**Biaxial strain in the (010) plane as a control on the effective hole mass of Mg2SiGeN4 (P2_1)**

This section traces a search for the biaxial strain in the (010) plane at which the effective hole mass of Mg2SiGeN4 (P2_1) equals 1.57 mₑ, within 0.01 mₑ, based on PBE+D3 calculations performed in SIESTA. Before these calculations, the crystal structures had been relaxed with PBEsol. Calculations are available only at the following settings: -1, -0.5, 0, +0.5 and +1 %.

At 0 %, the initial run returns 1.59 mₑ.

This is too high, and a single run does not show which way to go, so a second run is made at -0.5 %. It gives 1.61 mₑ.

The last two runs, joined by a straight line, point to roughly +0.50 %. At +0.5 %, the closest setting available, the value is 1.57 mₑ.

With the result now inside the tolerance, the search ends. It required three runs in all.

For reference, all of these runs are collected in the following table in the order they were made.

| strain (%) | hole mass (mₑ) |
|---|---|
| 0 | 1.59 |
| -0.5 | 1.61 |
| 0.5 | 1.57 |